The search covers 10 crystals of two elements. For each candidate, VASP calculates the density with PBE. The target is 3.92 g/cm³, with a tolerance of 0.30 g/cm³. The following table lists the mean atomic mass of the candidates, which is already known.

```
candidate  structure  mean atomic mass (u)
CoSn       CsCl type                    89
MgF3           P-6m2                    20
Li2Bi      CdI2 type                    74
ZrB        rock salt                    51
AlCl       rock salt                    31
AuOs2         P6/mmm                   192
SiO         P6_3/mmc                    22
Sc4Si          Pm-3m                    42
Li2H              P1                     5
InTe4           R-3m                   125
```

For crystals of two elements, earlier results show a trend. Where the mean atomic mass is higher, the density is mostly higher. The choice of candidates follows this trend. The search begins with CoSn, which gives a density of 9.43 g/cm³. The value is too high. AlCl is calculated next, because its mean atomic mass of 31 u is lower. The result is 1.84 g/cm³. The last two results define a straight line in mean atomic mass. This line meets the target near 47 u. ZrB is nearest to that, at 51 u, and gives 5.74 g/cm³. Fitting a straight line to the last two results gives a mean atomic mass of about 42 u. Of the candidates left, Sc4Si is closest, with 42 u. It yields 2.81 g/cm³. The search ends without a match. The results so far and the search rule place the wanted mean atomic mass between 42 u and 51 u. None of the untried candidates has a value in that range. The closest result was for Sc4Si, with 2.81 g/cm³.